For Sn (diamond), the pressure is varied until the lattice parameter a equals 6.37 Å within 0.01 Å. All runs use GFN1-xTB in tblite. Runs can be performed at the following settings only: 0, 2, 4 and 6 GPa.

A first run at 0 GPa gives 6.51 Å. The value so far is too high. Since pressure usually shortens the lattice parameters, 2 GPa was run next. It gave 6.44 Å. A straight line through the last two runs reaches the target at about 4.0 GPa. The nearest available setting, 4 GPa, gives 6.38 Å. With this, the target of 6.37 Å is matched within the tolerance. The search ends here.

A summary of every run is given below, in the order of execution.

| pressure (GPa) | a (Å) |
|---|---|
| 0 | 6.51 |
| 2 | 6.44 |
| 4 | 6.38 |